## A crystal among crystals that contain zirconium with the target formation energy

To find which of 12 crystals that contain zirconium has a formation energy within 0.10 eV/atom of -0.94 eV/atom, I calculated the candidates in turn with r2SCAN, using GPAW.

The table below lists the mean nearest-neighbour distance of each candidate, which I took from earlier calculations.

| candidate | mean nearest-neighbour distance (Å) |
|---|---|
| CaZrAl2O6 (R32) | 1.9360 |
| Zr2Hf2SeS7 (Cm) | 2.5621 |
| Ba2ZrSnO6 (Fm-3m) | 2.2478 |
| ZrTi3S8 (C222) | 2.4152 |
| PbZrO3 (Pnma) | 2.1878 |
| ZrTiSi2 (Pmmm) | 2.7123 |
| Zr3Ti2Si3 (P6_3/mcm) | 2.7024 |
| SrZr2PbO6 (Amm2) | 2.1245 |
| SrCaZrHfO6 (F-43m) | 2.2249 |
| ZrVN2 (P4/mmm) | 2.2183 |
| ZrTi3Si4 (Pm) | 2.5084 |
| ZrTiPb2O6 (I4mm) | 2.0398 |

Among crystals that contain zirconium, a larger mean nearest-neighbour distance has mostly gone with a higher formation energy in earlier results. I let that steer which candidate to try.

1. I began with SrCaZrHfO6 and found a formation energy of -3.51 eV/atom.
2. As the last result was too low, the search moved to a larger mean nearest-neighbour distance and took Zr3Ti2Si3 (2.7024 Å), giving -0.90 eV/atom.

That makes this the crystal I was after, matching -0.94 eV/atom closely enough.